A target Young's modulus and where to find it among crystals that contain gallium

Here 11 crystals that contain gallium are checked one at a time for a Young's modulus of 87.03 GPa, to within 5.00 GPa, using PBE in VASP 6.6.1. We have the formation energy for all candidates from earlier calculations. They are listed here.

| candidate | formation energy (eV/atom) |
|---|---|
| Ga4SbAs2P (Cm) | -0.2822 |
| Ga2InBSb4 (P3m1) | 0.1621 |
| GaAs (wurtzite) | -0.3365 |
| AlGaInAsP2 (Pmm2) | -0.3866 |
| Al2GaIn2As5 (R3m) | -0.3324 |
| GaIn3P4 (P-43m) | -0.2642 |
| Ga2InN3 (P6_3mc) | -0.2123 |
| ScGa3O6 (R3) | -2.2177 |
| Al5GaAs4P2 (Cm) | -0.5044 |
| GaIn3SbP3 (R3m) | -0.1820 |
| GaAlAs2 (P-4m2) | -0.4138 |

Among crystals that contain gallium, a higher formation energy has mostly gone with a lower Young's modulus in earlier results. That guides the choice here. The first candidate is Al5GaAs4P2. Its Young's modulus comes out at 106.17 GPa. That is too high, so next is a crystal with a higher formation energy. This is Ga4SbAs2P, at -0.2822 eV/atom, and it gives 95.02 GPa. By a linear estimate, the target needs a formation energy of about -0.1230 eV/atom. Among the remaining crystals, GaIn3SbP3 is closest at -0.1820 eV/atom. Its result is 73.56 GPa. The result is too low. We move to GaIn3P4, whose formation energy is lower at -0.2642 eV/atom, and get 88.27 GPa. That fits the target of 87.03 GPa. The crystal is found after four runs.